To find the pressure that brings the Poisson's ratio of AgBr (rock salt) to 0.4059 within 0.0010, runs with PBEsol in VASP 6.6.1 are made at several settings. Runs could be performed at 0, 2, 4, 6 and 8 GPa and at no other settings.

At 2 GPa, the first run yields 0.4152. Since the value is too high and a single run gives no direction, a second one follows at 0 GPa, yielding 0.4056.

The result falls within the tolerance, which concluded the search. Interpolating between the runs places the exact value of 0.4059 at about 0.06 GPa.